For HgSiBi2 (P3m1), the task is to tune the pressure until the change in volume per atom is −4.432 % to within 0.600 %. The calculations were done with PBEsol in GPAW. Keep in mind that runs are only possible at 1.5, 3, 4.5 and 6 GPa, so the answer has to be one of those settings.

Starting at 1.5 GPa, the result is −3.407 %.

That first value was too high, and because it came from the setting at the edge of the range, there's just one direction left to try. 3 GPa came next and gave −6.279 %.

That's where the search stops, with no setting inside the tolerance. The target, −4.432 %, lies between what 1.5 GPa and 3 GPa give, and those two are neighbours. 1.5 GPa is the closer of the pair at −3.407 %, and linear interpolation puts the crossing near 2.0 GPa.